The target is a uniaxial stress of -1.599 GPa for SnS2 (R-3m), within 0.300 GPa. The setting to vary is the strain along [1-100] under uniaxial stress. Each run uses HSE06+D3 in VASP 6.6.1. The available settings are -2.4, -1.2, +1.2 and +2.4 %, and no others.

We begin at +2.4 % and get 2.737 GPa. So far the value is too high. Since more stretching needs more tensile stress, we move to -1.2 %. The result is -1.462 GPa. This meets the target -1.599 GPa. No further runs are needed.